## Tuning the strain normal to the plane of Hf6CoBi2 (P-62m) by biaxial strain in the (0001) plane

Goal: find the biaxial strain in the (0001) plane at which Hf6CoBi2 (P-62m) has a strain normal to the plane of -2.41 %, within 0.40 %. We use PBE calculations in GPAW. The data set covers -3, -1.5, +1.5 and +3 % and no other settings.

We start at -1.5 %. This gives 1.46 %. The value so far is too high. Since a crystal that is stretched in a plane usually gets thinner across it, the next run uses +1.5 %. It gives -1.22 %. A linear estimate places the target at about +2.8 %. So the next run is at +3 %, which gives -3.17 %. There is no setting within the tolerance. The target, -2.41 %, lies between the results for +1.5 % and +3 %. No other setting falls between these two. Of the two, +3 % is closer, with -3.17 %. A linear estimate for the target is about +2.4 %.